Finding a target effective electron mass among crystals of 5 elements

Target: effective electron mass equal to 0.26 mₑ within 0.01 mₑ, among 13 crystals of 5 elements. Method PBEsol, code unnamed, one candidate per run.

For reference, here is the band gap of every candidate, taken from earlier calculations:

| candidate | band gap (eV) |
|---|---|
| Sr2Ca2BiSbO (I4mm) | 0.7 |
| ZnCuAgSiS4 (I-4) | 1.1 |
| Zn2AlGa2InO8 (C2/m) | 2.2 |
| Cs2InAgBrCl5 (I4mm) | 0.6 |
| Ga2CuAgTe2S2 (C2) | 0.3 |
| Al6Ag2As3PTe4 (Fmm2) | 0.7 |
| AlGaIn2As3P (Cm) | 0.4 |
| ZrHfGeSnO8 (I-4) | 3.4 |
| Na2Li2AgBr2Cl3 (Imm2) | 2.8 |
| SiGeSnCO8 (Imm2) | 2.1 |
| Cs2Pb2IBr2Cl3 (Pmm2) | 1.5 |
| LaNbPb2S5O (Pmm2) | 0.8 |
| ScZn2Al2InO8 (C2/m) | 2.7 |

The choice is guided by earlier results for crystals of 5 elements, where a larger band gap mostly came with a larger effective electron mass. I started with ZrHfGeSnO8. Result: 0.49 mₑ. Too high. Moving to a smaller band gap, I ran Cs2Pb2IBr2Cl3 (band gap 1.5 eV) and got 0.26 mₑ. That is close enough to 0.26 mₑ to be within the tolerance, so this crystal is the one sought.